To find a crystal among 11 crystals of space group P4/nmm with an elastic constant C12 of 155.3 GPa (within 8.0 GPa), I calculated candidates one at a time using PET-MAD-S 1.6 in UPET 0.3.1. For each candidate, the mean nearest-neighbour distance is available from earlier calculations:

```
candidate  mean nearest-neighbour distance (Å)
SrRuN2                                   2.084
WS3                                      2.215
AlMoN                                    2.302
RbZnBi                                   3.140
ZrSiO                                    2.242
MgCuP                                    2.484
RuWN                                     2.279
WSiAs                                    2.565
RbAgS                                    2.926
WMoSi4                                   2.580
TiRuGe                                   2.580
```

Going by earlier results for crystals of space group P4/nmm, those with a larger mean nearest-neighbour distance mostly have a lower elastic constant C12. This guides which one to try.

The first candidate is RbAgS, and its elastic constant C12 comes out as 15.4 GPa.

Too low. Moving to a smaller mean nearest-neighbour distance, the next candidate is AlMoN at 2.302 Å, giving 152.1 GPa.

With that, the search is over, since this crystal meets the target within tolerance.